Here the goal is a minimum direct gap of 6.0 eV, to within 0.1 eV, and the candidates are 13 crystals of space group Pna2_1. Using r2SCAN in the unnamed code, we calculate them one at a time. The volume per atom of every candidate is known from previous calculations. Here they are:

| candidate | volume per atom (Å³) |
|---|---|
| Al2O3 | 9.0 |
| NaInS2 | 27.0 |
| ZnP2 | 19.7 |
| ScAlN2 | 12.1 |
| LiInSe2 | 26.4 |
| TiZnO3 | 10.0 |
| MgSiN2 | 10.6 |
| CdP2 | 23.4 |
| GaCuO2 | 11.8 |
| CdGeN2 | 13.1 |
| Ga2O3 | 10.2 |
| LiInS2 | 22.9 |
| ZnGeN2 | 11.3 |

The choice is guided by a pattern seen earlier in crystals of space group Pna2_1. Those whose volume per atom is larger mostly have a smaller minimum direct gap. The first candidate is LiInS2, with a minimum direct gap of 2.8 eV. The result is below the target, so we turn to a crystal with a smaller volume per atom, namely Al2O3 (9.0 Å³), which gives 6.0 eV. This crystal fits the target of 6.0 eV, and the search ends here.